Which of 10 crystals of space group P4mm reaches a maximum atomic spin moment of 2.68 μB within 0.09 μB? I address this with LDA calculations in VASP 6.6.1, one candidate after another. The structures used here had been relaxed beforehand with PBE, a different method.

From earlier calculations, I have the following values of density of states near the Fermi level for the candidates.

\begin{tabular}{lr}
\hline
candidate & DOS within 0.2 eV of the Fermi level (states/eV per atom) \\
\hline
FeCoNiPd & 1.051 \\
Co2Cu4PtRu & 0.801 \\
SrRu2PbO6 & 0.697 \\
Mn3Co3Pt2 & 1.485 \\
FeCoNiPt & 1.038 \\
Co2Cu4PdPt & 0.794 \\
MnFeCoPd & 1.310 \\
Co2NiCu4Pt & 0.787 \\
ScTaFeCo & 0.901 \\
MnFeCoPt & 0.875 \\
\hline
\end{tabular}

I guide the selection by a trend seen in earlier results for crystals of space group P4mm: a higher density of states near the Fermi level mostly comes with a larger maximum atomic spin moment. A first calculation for Co2Cu4PdPt yields 1.71 μB. The result falls short of the target. I therefore choose FeCoNiPt, whose density of states near the Fermi level is higher at 1.038 states/eV per atom, and obtain 2.71 μB. This crystal matches the target of 2.68 μB within the tolerance, so it is the one I was looking for. The search took two runs.